Screening crystals of space group P4mm for a target volume per atom

Which of 11 crystals of space group P4mm has a volume per atom of 13.9 Å³, within 0.5 Å³? The volume per atom is calculated for one candidate at a time, with PBE in VASP.

For each candidate, the known mean atomic mass is shown in the table.

```
candidate,mean atomic mass (u)
Al2GaInN4,36.8
BaZrAl4Au4,112.4
Ti3CoRuMo,66.6
ZrRuPb2O6,70.3
AlCoCuPt,86.1
Zn4CdTe4Se,96.3
La2Ni4GeP3,67.8
Zn4PtTe4Se,104.6
LiTaAlBiO6,52.0
Mn2ZnPt,92.6
Ga2Fe3Co3C,55.1
```

For crystals of space group P4mm, earlier results link the mean atomic mass and the volume per atom. A higher mean atomic mass mostly means a larger volume per atom. The choice of candidates follows this rule. We start with Al2GaInN4, which gives 10.7 Å³. This is under the target. Next is LiTaAlBiO6, with a higher mean atomic mass of 52.0 u. The result is 12.1 Å³. A straight line through the last two results puts the target at a mean atomic mass of about 71.5 u. Of the candidates left, ZrRuPb2O6 comes nearest, with 70.3 u. It gives 13.8 Å³. This matches the target of 13.9 Å³. The search stops with this crystal.